This section follows a search through 12 crystals that contain oxygen for a refractive index of 1.540, with a tolerance of 0.040, where each candidate was calculated in turn with LDA in Quantum ESPRESSO 7.5. The crystal structures used here had been relaxed beforehand with PBE.

The following table gathers the minimum direct gap of the candidates, taken from earlier calculations.

| candidate | minimum direct gap (eV) |
|---|---|
| SiO2 (rutile) | 5.05 |
| BaTiO3 (cubic perovskite) | 1.83 |
| BaTiO3 (Amm2) | 2.83 |
| SiO2 (P3_121) | 5.77 |
| KNO3 (R3m) | 2.87 |
| RbBrO3 (R3m) | 3.93 |
| HfO2 (P4_2/mnm) | 3.80 |
| SrTiO3 (cubic perovskite) | 2.13 |
| LaYO3 (P3m1) | 4.32 |
| BaTiO3 (R3m) | 3.01 |
| YAuO2 (P6_3/mmc) | 2.67 |
| La2O3 (P-3m1) | 3.84 |

Earlier results for crystals that contain oxygen show that those with a larger minimum direct gap mostly have a lower refractive index, and this guided the choice of candidates.

The first calculation, for HfO2, gives a refractive index of 2.156.

To bring the value down, the search moves to a larger minimum direct gap and takes SiO2 (P3_121) (5.77 eV), which gives 1.567.

The search closes with SiO2 (P3_121), whose value of 1.567 meets the target of 1.540, after two runs.